## Which of the films with (111) faces that contain copper has the surface energy we want

Calculations with PBEsol in GPAW, made one candidate at a time, are used to find which of 8 films with (111) faces that contain copper reaches a surface energy of 2.516 J/m², within 0.030 J/m².

Here are the candidates alongside their mean nearest-neighbour distance, as found in earlier calculations.

| candidate | crystal structure | film | mean nearest-neighbour distance (Å) |
|---|---|---|---|
| Cu(111) | fcc | 10.3 Å | 2.5194 |
| Cu3Ag(111) | Cu3Au type | 8.6 Å | 2.5663 |
| Cu2O(111) | Pn-3m | 12.2 Å | 1.8403 |
| NiCu2(111) | fluorite | 9.3 Å | 2.3062 |
| Ta3Cu(111) | Cu3Au type | 4.6 Å | 2.7206 |
| CoCu2(111) | fluorite | 15.6 Å | 2.3311 |
| Cu3Au(111) | Cu3Au type | 6.4 Å | 2.5856 |
| Al3Cu(111) | Cu3Au type | 4.5 Å | 2.7143 |

Previous results for films with (111) faces that contain copper suggest a useful rule: where the mean nearest-neighbour distance is larger, the surface energy is mostly higher too. The search makes use of this.

Beginning with NiCu2(111), we obtain a surface energy of 1.293 J/m². The last result is too low. Going to a larger mean nearest-neighbour distance means Ta3Cu(111), with 2.7206 Å, and its result is 2.523 J/m². This crystal is the one the search set out to find.